Which of these 15 crystals of space group Pmma has a Fermi velocity of 2.90 ×10⁵ m/s, give or take 0.30 ×10⁵ m/s? One candidate at a time, PBEsol calculations in VASP answer that.

Here is the mean nearest-neighbour distance for each candidate, taken from earlier calculations:

| candidate | mean nearest-neighbour distance (Å) |
|---|---|
| NbRh | 2.720 |
| Bi | 3.216 |
| AgMo | 2.661 |
| Te | 3.101 |
| CoMo | 2.561 |
| CdAu | 2.902 |
| TiIr | 2.653 |
| TiCu | 2.612 |
| NbCd | 2.794 |
| RhW | 2.696 |
| Se | 2.652 |
| CoPd | 2.560 |
| TaPt | 2.776 |
| LiNb | 2.613 |
| RuW | 2.675 |

Going by earlier results for crystals of space group Pmma, those with a larger mean nearest-neighbour distance mostly have a higher Fermi velocity. This guides which one to try.

The first candidate is AgMo, and its Fermi velocity comes out as 3.87 ×10⁵ m/s. Too high. Moving to a smaller mean nearest-neighbour distance, the next candidate is LiNb at 2.613 Å, giving 3.87 ×10⁵ m/s. Since the result is above the target, I picked CoMo, with a smaller mean nearest-neighbour distance of 2.561 Å, and got 3.89 ×10⁵ m/s. Here CoMo breaks the rule of thumb, moving away from the target, so more than mean nearest-neighbour distance matters. To bring the value down, CoPd is next, as its mean nearest-neighbour distance is smaller (2.560 Å). The result is 2.70 ×10⁵ m/s. Close enough: this is the crystal that was wanted.